### Screening crystals of space group I-4 for a specified band gap

The aim is to identify, among 13 crystals of space group I-4, a crystal whose band gap is 2.63 eV to within 0.20 eV. Candidates are calculated one after another with PBE using VASP.

Earlier calculations give the following values of mean nearest-neighbour distance for the candidates.

| candidate | mean nearest-neighbour distance (Å) |
|---|---|
| LaYNb2O8 | 1.97 |
| Al4GaAs5 | 2.48 |
| BaCaWPbO6 | 2.13 |
| MgCu2GeTe4 | 2.63 |
| LiMnPO4 | 1.70 |
| LaLuNb2O8 | 1.97 |
| Nb3Si | 2.60 |
| ZnAlGaSe4 | 2.44 |
| Pd16SbPI2 | 2.51 |
| GaInCu2Se4 | 2.47 |
| ScAsO4 | 1.75 |
| Li2ZnSnSe4 | 2.52 |
| VInHg2As4 | 2.49 |

For crystals of space group I-4, earlier results indicate that mean nearest-neighbour distance and band gap mostly move in opposite directions. Candidates with a larger mean nearest-neighbour distance are therefore expected to have a smaller band gap. Calculated first, Pd16SbPI2 has a band gap of 0.00 eV. Since the result is below target, LaYNb2O8 is chosen for its smaller mean nearest-neighbour distance of 1.97 Å. It gives 3.96 eV. The straight line through the two most recent results reaches the target at a mean nearest-neighbour distance of about 2.15 Å. BaCaWPbO6, whose mean nearest-neighbour distance of 2.13 Å is nearest, yields 2.71 eV. As the result falls within the tolerance, this crystal is the one the search was for.